The mean nearest-neighbour distance of GaAs (zinc blende) depends on the biaxial strain in the (001) plane. We look for the biaxial strain in the (001) plane at which it equals 2.4448 Å, within 0.0020 Å. All runs use r2SCAN in VASP 6.6.1. The calculations are limited to the settings -2, -1, 0, +1 and +2 %.

A first calculation at 0 % yields 2.4532 Å. The value so far is too high. We know that stretching a crystal usually moves its atoms apart. This tells us which side to search. The next setting is −1 %, and it gives 2.4442 Å. This lies within the tolerance, so we are done.